Finding the strain along [110] under uniaxial stress that gives Hf2TiSiO8 (I-4m2) a chosen density

This search looks for the strain along [110] under uniaxial stress at which the density of Hf2TiSiO8 (I-4m2) equals 6.655 g/cm³, to within 0.004 g/cm³. All runs are done with PET-OMat-S in UPET 0.3.1. Runs can only be done at -2.4, -1.2, 0, +1.2 and +2.4 %.

The search starts at +2.4 %. The result is 6.616 g/cm³. So far the result is too low. It is known that stretching a crystal usually lowers its density. This points to 0 % as the next setting, which gives 6.658 g/cm³. This is within tolerance: 6.658 g/cm³ at 0 %. The search stops here, after two runs.